For WMoO6 (P4mm), the pressure giving a density of 5.686 g/cm³ within 0.020 g/cm³ is located with PET-MAD-S 1.6 calculations in UPET 0.3.1. Calculations can be carried out only at 0, 3, 6 and 9 GPa.

Starting at 0 GPa, the result is 5.547 g/cm³. It is known that pressure raises the density. With the current value too low, 6 GPa was therefore chosen next, and 5.814 g/cm³ was obtained. A straight line through the last two runs reaches the target at about 3.1 GPa. The nearest available setting is 3 GPa, which gives 5.695 g/cm³. With this, 5.686 g/cm³ is matched within the tolerance after three runs, and the search is closed.